At which biaxial strain in the (001) plane does the band gap of CaTe (rock salt) reach 1.475 eV, within 0.007 eV? We answer this with PBE calculations in FLEUR. All structures had first been relaxed using PBEsol. Runs are possible only at -1, 0, +1 and +2 %.

The search begins at 0 %, which gives 1.429 eV. The value is too low, and the direction is not yet known. A run at +2 % gives 1.518 eV. A linear estimate from the last two runs puts the target near +1.0 %. We run at +1 %, the closest setting, and get 1.475 eV. This is within the tolerance, so the search ends.